It is to be determined at which pressure a band gap of 0.190 eV ± 0.009 eV is obtained for CdSnO2 (P4mm). LDA (VWN) calculations are run in FLEUR MaX-R8.1 for this. Prior to these calculations, the structures were relaxed with r2SCAN+D3(BJ). No settings other than 0, 1, 2 and 3 GPa are accessible for the runs.

First, 0 GPa is tried. This gives 0.378 eV. Too high a value was returned by the first run, made at an extreme setting. This left settings on a single side, of which 1 GPa was taken next. It gave 0.301 eV. Linear estimation from the last two runs points to about 2.4 GPa, so 2 GPa is used as the nearest setting. This yields 0.243 eV. The last two runs are joined by a straight line, which meets the target at about 2.9 GPa. The nearest setting, 3 GPa, gives 0.196 eV. Since the tolerance is satisfied, the search stops at this point, after four runs.